Which of 13 films with (11-20) faces has an ionisation energy of 5.35 eV, to within 0.10 eV? We calculate the ionisation energy for one candidate at a time, using PBE in GPAW. Note for beginners: the structures were not relaxed with the same method. That step was done beforehand with r2SCAN.

Earlier calculations give the band gap for every candidate, as shown here.

| candidate | crystal structure | film | band gap (eV) |
|---|---|---|---|
| Ba2PCl(11-20) | R-3m | 9.2 Å | 1.18 |
| CsCrS2(11-20) | R-3m | 7.3 Å | 0.19 |
| MgCdSeS(11-20) | P3m1 | 6.3 Å | 2.43 |
| HfSiC2(11-20) | R3m | 9.8 Å | 0.80 |
| ZnCdTe2(11-20) | P3m1 | 4.4 Å | 2.68 |
| ZnCdSe2(11-20) | P3m1 | 6.2 Å | 1.98 |
| GeSnSeS(11-20) | R3m | 6.0 Å | 0.92 |
| Al2GaAs3(11-20) | P3m1 | 4.0 Å | 1.91 |
| HgCdTe2(11-20) | R3m | 4.7 Å | 1.79 |
| Mg2PCl(11-20) | P-6m2 | 6.7 Å | 1.60 |
| SiGe3(11-20) | R3m | 4.0 Å, H-capped | 2.20 |
| NaCNO(11-20) | R3m | 8.6 Å | 4.65 |
| InP(11-20) | wurtzite | 6.3 Å | 1.36 |

We can use earlier results for films with (11-20) faces here: those with a larger band gap mostly have a higher ionisation energy, so this guides the choice.

We begin with HgCdTe2(11-20), which gives an ionisation energy of 5.09 eV. The result is below the target, so the next candidate should have a larger band gap. We choose Al2GaAs3(11-20), with 1.91 eV, and get 5.38 eV. This is within the tolerance, so this crystal is the one we were looking for.